Which of 11 crystals that contain phosphorus has an electronic permittivity of 9.415, within 0.080? The electronic permittivity is calculated with r2SCAN in the unnamed plane-wave code, one candidate at a time. Earlier calculations already give the band gap of every candidate. Listed below.

| candidate | structure | band gap (eV) |
|---|---|---|
| AlGa5P6 | C222 | 1.879 |
| CsPH2O4 | P2_1 | 5.966 |
| AlGaIn2AsP3 | Pmm2 | 1.471 |
| Al3As2P | P3m1 | 1.741 |
| CaSiP2 | I-42d | 1.644 |
| CaMgSi2P4 | I-4 | 1.634 |
| Ga3AsP2 | P3m1 | 1.635 |
| MgSiAsP | I2_12_12_1 | 1.559 |
| Mg2GeSnAs3P | P1 | 1.313 |
| Al2GaInAsP3 | Cm | 1.459 |
| Li4Zn4As3P | P-43m | 1.374 |

In earlier results for crystals that contain phosphorus, a lower electronic permittivity was mostly found together with a larger band gap. This steers the choice. First candidate: CaSiP2, electronic permittivity 8.641. Result below target. Next candidate Mg2GeSnAs3P, whose band gap of 1.313 eV is smaller. It gives 9.462. This is the crystal sought (target 9.415). Search stopped after two runs.